## Dependence of the mean nearest-neighbour distance of ZrTaN2 (P3m1) on pressure

Calculations with PBE in VASP are used to identify the pressure that brings the mean nearest-neighbour distance of ZrTaN2 (P3m1) to 2.037 Å, within 0.001 Å. Only the settings 0, 1.5, 3, 4.5 and 6 GPa are accessible to calculation.

The search begins at 0 GPa, where the result is 2.041 Å.

It is known that pressure usually brings the atoms closer together. As the value at this stage is too high, the search proceeds to 1.5 GPa, which gives 2.037 Å.

This agrees with the target within the tolerance, so no further calculation is required.